# A search among films that contain titanium for a wanted value of work function

The aim was to find, among 13 films that contain titanium, a crystal whose work function is 3.53 eV to within 0.04 eV. Each candidate was calculated separately using PBE in CP2K. For each candidate, the mean nearest-neighbour distance from earlier calculations is as follows.

```
candidate      crystal structure                    film  mean nearest-neighbour distance (Å)
HfTiSi2(010)              P2_1/m                   3.7 Å                               2.5439
TiPtSi2(010)              Pmn2_1                  11.3 Å                               2.5187
TiWSi2(010)                    –   8 Å, W at the surface                               2.6210
TiGe2(001)                  Fddd                   6.6 Å                               2.6633
TiNiGe(001)                 Pnma                  10.6 Å                               2.4629
Ti3VSi2(100)                   –  10 Å, V at the surface                               2.3329
TiSi(001)                   Pnma                   9.9 Å                               2.4714
TiSi2(010)                  Immm                  15.4 Å                               2.6246
ZrTiSi2(010)                   –  8 Å, Zr at the surface                               2.6330
TiAlCoRh(110)               P4mm                   6.4 Å                               2.4974
TiMoN2(11-20)              P-3m1                   9.9 Å                               2.0887
TiN(110)               rock salt                   6.0 Å                               2.0133
TiSiGe(001)                 C2/c                   4.3 Å                               2.5276
```

For films that contain titanium, previous results indicate that the mean nearest-neighbour distance and the work function tend to rise together: where the mean nearest-neighbour distance is larger, the work function is mostly larger as well. This informs the order of candidates.

1. The calculation for TiPtSi2(010), the first candidate, gives 4.04 eV.
2. That is too high, so the next candidate should have a smaller mean nearest-neighbour distance: Ti3VSi2(100), at 2.3329 Å. It gave 3.68 eV.
3. Since the result is above the target, I chose a crystal with a smaller mean nearest-neighbour distance, namely TiMoN2(11-20) (2.0887 Å), which gave 3.54 eV.

This crystal is therefore the one that was sought.